Using LDA in VASP, we look for the biaxial strain in the (0001) plane that brings the effective hole mass of Sc2AlGaO6 (P-6m2) to 1.193 mₑ, within 0.007 mₑ. The set of possible runs is fixed: -3, -2, -1 and 0 %.

Starting at 0 %, the result is 1.103 mₑ. With the first run at the end of the available range and its result too low, the search can only move one way. Next is -2 %, which gives 1.193 mₑ. This meets the target of 1.193 mₑ within the tolerance, so no further runs are needed.